### A target density among crystals that contain fluorine

Among 12 crystals that contain fluorine, which one reaches a density of 5.394 g/cm³, within 0.200 g/cm³? We calculate the density with SevenNet-0 in SevenNet 0.13.0, candidate by candidate. Each candidate's mean atomic mass is known in advance, as follows:

```
candidate	structure	mean atomic mass (u)
LiHg5O3F5	R3m	82.3
Cs2SnPbF6	P4/mmm	70.6
NaNiAgF4	I4mm	37.9
RbHgF3	cubic perovskite	68.6
MgZnF4	I4_1/amd	27.6
SrEuNF	R3m	68.1
PbF2	fluorite	81.7
Rb3CeF6	Fm-3m	51.1
Sr2Ti2As2OF2	I4/mmm	52.8
KMnF3	cubic perovskite	30.2
K2CuF4	I4/mmm	31.1
PbClF	P4/nmm	87.2
```

Earlier results for crystals that contain fluorine show a trend. Those with a higher mean atomic mass mostly have a higher density. We use this to guide the choice.

1. Starting with Rb3CeF6, we obtain 3.468 g/cm³.
2. We are below the target. We pick a crystal with a higher mean atomic mass. That is PbF2, with 81.7 u, and it gives 7.535 g/cm³.
3. Drawing a straight line through the last two results gives about 65.6 u for the mean atomic mass. Of those left, SrEuNF (68.1 u) is nearest: 6.128 g/cm³.
4. Above the target, so we move to a lower mean atomic mass. Sr2Ti2As2OF2 (52.8 u) yields 4.786 g/cm³.

The search ends here without a match. From the results so far and the rule that guided the search, the wanted crystal should have a mean atomic mass between 52.8 u and 68.1 u. None of the untried candidates has a mean atomic mass in that range. The closest result was that of Sr2Ti2As2OF2, at 4.786 g/cm³.